The 10 crystals with the cubic perovskite structure considered here are calculated one at a time with PBEsol in the unnamed code, until one gives a lattice parameter a of 5.552 Å within 0.070 Å.

The mean atomic mass of each candidate is already known and is listed below.

| candidate | mean atomic mass (u) |
|---|---|
| BaMnO3 | 48.05 |
| NaWO3 | 50.97 |
| CsHgBr3 | 114.64 |
| SrNbO3 | 45.70 |
| MgSnO3 | 38.20 |
| CsSnBr3 | 98.27 |
| TlMnCl3 | 73.13 |
| SrHfO3 | 62.82 |
| KZnF3 | 32.29 |
| VPbO3 | 61.23 |

The choice is guided by earlier results for crystals with the cubic perovskite structure, in which a higher mean atomic mass is mostly accompanied by a larger lattice parameter a.

The search begins with SrHfO3, which gives 4.106 Å. The result falls short of the target. The next candidate is therefore CsHgBr3, whose mean atomic mass is higher at 114.64 u, and it yields 5.532 Å. As the value meets the target of 5.552 Å within the tolerance, the search ends with this crystal.